**Crystals that contain aluminium screened for a given Debye temperature**

This search went through 9 crystals that contain aluminium to find one with a Debye temperature of 446 K, within 7 K, with the Debye temperature obtained for each candidate in turn from PBE+D4 calculations in VASP 6.6.1.

For each candidate, the mean nearest-neighbour distance was available from previous calculations. These values are listed here.

| candidate | structure | mean nearest-neighbour distance (Å) |
|---|---|---|
| InAlSb2 | P-4m2 | 2.7138 |
| AlAs | wurtzite | 2.4523 |
| AlIn3P4 | P-43m | 2.4414 |
| AlSb | zinc blende | 2.6647 |
| Al3InP4 | P-43m | 2.3882 |
| Al5AuS8 | F-43m | 2.3353 |
| GaAlSb2 | P-4m2 | 2.6555 |
| AlInP2 | P-4m2 | 2.4154 |
| AlP | zinc blende | 2.3600 |

We used a trend seen in earlier results for crystals that contain aluminium: a larger mean nearest-neighbour distance mostly went with a lower Debye temperature.

The calculation for the first candidate, AlP, gave 543 K.

Because the last result was too high, AlAs, with a larger mean nearest-neighbour distance of 2.4523 Å, was calculated next and gave 378 K.

Drawing a straight line through the last two results gave a mean nearest-neighbour distance of about 2.4143 Å for the target. We chose AlInP2, whose mean nearest-neighbour distance of 2.4154 Å was nearest among those left, and obtained 376 K.

Against expectation from the rule of thumb, the value for AlInP2 moved away from the target, so other factors besides mean nearest-neighbour distance played a part. The search was continued. Since the value was too low, the next candidate had a smaller mean nearest-neighbour distance. This was Al3InP4, with a mean nearest-neighbour distance of 2.3882 Å, and it gave 442 K.

This was the crystal in question, found after four runs.